Which of 13 crystals that contain germanium has a band gap of 3.8 eV, within 0.2 eV? We calculate the band gap for one candidate at a time, using PBEsol in Quantum ESPRESSO. The mean atomic mass is already known for every candidate. It is listed below.

```
candidate,structure,mean atomic mass (u)
Ge4TeSeS2,Cm,70.15
Ta2W2Si5Ge3,Pm,90.66
Ge7Se4S3,R3m,65.75
ZnGeN2,Ima2,41.51
Si3GeO8,Pmm2,23.74
Li2ZnGeO4,C2/m,26.99
Fe3GeC,Pm-3m,50.44
SiGeO4,I-4,27.45
Ge2Sn5Pb3,R3m,136.04
GeO2,C222_1,34.88
GeSn2Pb3,Imm2,155.27
Ge3SnO8,C2/m,38.72
KBaGeO3F,P-6m2,45.15
```

A trend from earlier results guides the choice. Among crystals that contain germanium, those whose mean atomic mass is higher mostly have a band gap that is smaller.

We begin with Ta2W2Si5Ge3. Its band gap comes out as 0.0 eV. That is too low, so next we pick a crystal with a lower mean atomic mass: Li2ZnGeO4, at 26.99 u. It gives 2.6 eV. The value is below the target. We therefore choose Si3GeO8, which has a lower mean atomic mass of 23.74 u, and obtain 3.9 eV. We are now within the tolerance, so this is the crystal the search was meant to find.